## Dependence of the minimum direct gap of YSc2InO6 (R3) on biaxial strain in the (0001) plane

The aim was to find the biaxial strain in the (0001) plane at which the minimum direct gap of YSc2InO6 (R3) reached 3.77 eV, within 0.01 eV. This was determined by calculations with LDA in Quantum ESPRESSO 7.5. No settings other than 0, +0.5, +1 and +1.5 % could be used for the runs.

Starting at +1.5 %, the calculation gave a value of 3.49 eV. Because the opening run sat at an extreme of the range and its result fell short of the target, the search continued from the one side left open. Setting +0.5 % was tried next and yielded 3.70 eV. A linear estimate put the target at approximately +0.17 %. The closest setting that could be used was 0 %, where the result was 3.77 eV. The search was completed at 0 %, where the value of 3.77 eV met the target.